## Fe2GeSn (P-6m2): share of Ge replaced by Si required for a given lattice parameter a

We look for the share of Ge replaced by Si at which Fe2GeSn (P-6m2) has a lattice parameter a of 5.0523 Å, within 0.0020 Å. The runs use PBEsol in VASP 6.6.1. The set of settings for which results can be obtained is limited to 0, 33.3, 66.7 and 100 %.

The search begins at 0 %, where the value is 5.0568 Å.

The first run, made at the end of the available range, gave too high a value. This leaves the settings on one side only. Of these, 66.7 % is next, and it yields 5.0485 Å.

A line through the last two points meets the target at about 36 %. The run at 33.3 %, the nearest setting, yields 5.0526 Å.

This meets the target 5.0523 Å within the tolerance. The search ends, having taken three runs.

All runs are summarised below, in the order of execution.

| share replaced (%) | a (Å) |
|---|---|
| 0 | 5.0568 |
| 66.7 | 5.0485 |
| 33.3 | 5.0526 |